The aim is to find the biaxial strain in the (001) plane at which the volume per atom of Nb2O5 (Pmmn) reaches 14.450 Å³, within 0.050 Å³. This is determined by calculations with PBE in VASP 6.6.1. Runs can be carried out at -1.2, 0, +1.2 and +2.4 % and at no other settings.

The first setting tested was +1.2 %, giving 14.549 Å³. It is known that stretching a crystal usually gives it more volume. Because the current value is too high, 0 % was chosen next, and it yielded 14.305 Å³. It was found that 14.450 Å³ falls between the results for 0 % and +1.2 %, which are neighbouring settings, while neither result is within the tolerance. The search was therefore ended without a match. +1.2 % is the closest, at 14.549 Å³. A linear estimate places the target at about +0.7 %.